Let's find the biaxial strain in the (001) plane at which the in-plane stress of SrCaTi2O6 (Cmmm) hits 5.0 GPa, within 0.5 GPa. We use the unnamed code with RPBE+U for each run. The list of possible settings is short: -2, -1, +1 and +2 %. Nothing outside that list can be run.

The first run is at -1 %, and it gives -2.7 GPa. The result is too low. It helps to recall that more stretching needs more tensile stress. Following that, we try +2 %, which gives 5.0 GPa. That falls within the tolerance, so we are done.